The runs below search for the share of In replaced by Al that gives InO (I4/mmm) a volume per atom of 14.7 Å³, allowing 0.3 Å³ either way. They were done with MACE-MPA-0+D3(BJ) in MACE 0.3.16. Calculations exist at 0, 25, 50, 75 and 100 %. Settings in between were not run.

The first run, at 100 %, gives 12.3 Å³. The first run used a setting at one end of the available range, and its value came out too low. Only settings on one side of it remain, so the next run uses 75 %. It gives 13.9 Å³.

That moved toward the target without reaching it. Going further, to 50 %, gives 15.2 Å³. No available setting gives a result close enough to 14.7 Å³. The target lies between the results of two neighbouring settings, 50 % and 75 %, and neither is within the tolerance. 50 % comes closest, with 15.2 Å³. On a straight line between the two results, the target falls at about 60 %.